## Finding the pressure at which CaHfO3 (cubic perovskite) reaches a wanted minimum direct gap

For CaHfO3 (cubic perovskite), we ask which pressure gives a minimum direct gap of 5.75 eV, with a tolerance of 0.01 eV, and answer it with HSE06@PBE runs in GPAW 26.7.0. Before the calculations, the structures were relaxed using PBE. Runs can be performed at 0, 2, 4, 6 and 8 GPa, but not at any intermediate setting.

At 0 GPa, the first result is 5.69 eV.

Our first choice was an extreme setting, and its result was too low. All remaining candidates therefore lie on one side, and 4 GPa comes next, with a result of 5.81 eV.

Drawing a straight line through the latest two points puts the target near 2.0 GPa. At 2 GPa, the closest setting, the result is 5.75 eV.

This lies within the tolerance, which completes the search.